**Reaching a target mean nearest-neighbour distance in La2ZrTiO7 (Cmc2_1) through the strain along [100] under uniaxial stress**

To find the strain along [100] under uniaxial stress at which La2ZrTiO7 (Cmc2_1) has a mean nearest-neighbour distance of 2.029 Å (within 0.002 Å), I ran PBEsol calculations in VASP. We can run the calculations at -2, -1, 0, +1 and +2 % and at no other setting.

I started at 0 %, which gives 2.036 Å. So far the value is too high. The next setting follows from the fact that stretching a crystal usually moves its atoms apart, which points to -1 %. Its result is 2.029 Å. This is close enough to 2.029 Å, and the search ends after two runs.